Setting the strain along [0001] under uniaxial stress to reach a wanted mean nearest-neighbour distance for GaBP2 (P3m1)

We want the strain along [0001] under uniaxial stress that brings the mean nearest-neighbour distance of GaBP2 (P3m1) to 2.093 Å, with a tolerance of 0.001 Å. To find it, we run calculations with SCAN in GPAW 26.7.0 at several settings. The available settings are limited to -2, -1, 0, +1 and +2 %.

Run one is at 0 % and yields 2.085 Å. The value so far is too low. Since stretching a crystal usually moves its atoms apart, the next setting should be +2 %. It gives 2.100 Å.

From the last two results, a straight line suggests about +1.1 %. So we try +1 %, the nearest available setting. The result is 2.092 Å. That is close enough to the target of 2.093 Å, and we can stop.